For TiCrCN (R3m), the thickness of a film with (11-20) faces was sought at which the work function equalled 4.17 eV to within 0.02 eV. All runs used PBEsol in the unnamed code. Runs were restricted to 4.4, 5.9, 7.4 and 8.9 Å.

The search started at 8.9 Å, which gave 3.86 eV. The search started from an end setting, where the value was found to be too low. This left settings on one side only. 7.4 Å followed and yielded 3.99 eV. The step had not gone far enough. Going on to 5.9 Å gave 4.05 eV. The last step went the right way but not far enough, so the next run was at 4.4 Å. It gave 4.17 eV. That value lay within the tolerance, and the search was closed.